## A search over the strain along [0001] under uniaxial stress for a target band gap of Si2Ge (P3m1)

For Si2Ge (P3m1), I determine with PBE calculations in VASP the strain along [0001] under uniaxial stress at which the band gap comes to 0.57 eV within 0.01 eV. Only the settings -3, -2, -1 and 0 % could be computed, so the answer has to be chosen from among them.

I begin at -3 %, where I find 0.32 eV. My first result, obtained at one limit of the settings, was below the target. With only one direction left to explore, I ran -2 % next and obtained 0.43 eV.

Drawing a straight line through the two most recent results, I place the target at about -0.7 %. The calculation at -1 %, the closest setting available, yields 0.53 eV. The last step went in the right direction but not far enough, so I continue to 0 %. This gives 0.57 eV. This matches the target of 0.57 eV within the tolerance, so I stopped the search after four runs.